The task is to find the pressure giving AlRh (CsCl type) a lattice parameter a of 2.9657 Å, to within 0.0010 Å. Runs are done with PBEsol in Quantum ESPRESSO. At present, runs can be done only at 0, 1.5, 3 and 6 GPa.

The first result, at 0 GPa, is 2.9726 Å. The value so far is too high. Since pressure usually shortens the lattice parameters, the next run used 1.5 GPa, which gave 2.9658 Å. This is close enough to the target, and the search ends after two runs.